Finding the biaxial strain in the (0001) plane that gives Zn2TeSe (R3m) the wanted maximum zone-centre phonon frequency without LO shift

Our question is this: which biaxial strain in the (0001) plane brings the maximum zone-centre phonon frequency without LO shift of Zn2TeSe (R3m) to 200.6 cm⁻¹, to within 0.4 cm⁻¹? To find out, we run calculations with PBE in VASP. Only the settings -3, -2, -1 and 0 % can be used for the runs, so we have to pick from this list.

We start at 0 % and get 198.6 cm⁻¹.

Here is what we know so far: the first run used the end of the range, and its value is too low. The remaining settings all lie on one side of it. Trying -1 % next, we get 200.8 cm⁻¹.

We have hit the target of 200.6 cm⁻¹ closely enough, so no more runs are needed. In total the search took two runs.